Find the pressure that brings the mean nearest-neighbour distance of Cs3AuTe (P6_3/mmc) to 3.51 Å within 0.01 Å. Calculations use PBEsol in GPAW. Restrict the search to 0, 1, 2 and 4 GPa, since these are the only settings at which runs can be carried out.

A first calculation at 0 GPa yields 3.67 Å. At present the value is too high. It is known that pressure usually brings the atoms closer together, so the search moves to 2 GPa. This gives 3.51 Å. The result agrees with the target of 3.51 Å within the tolerance, so no further runs are needed.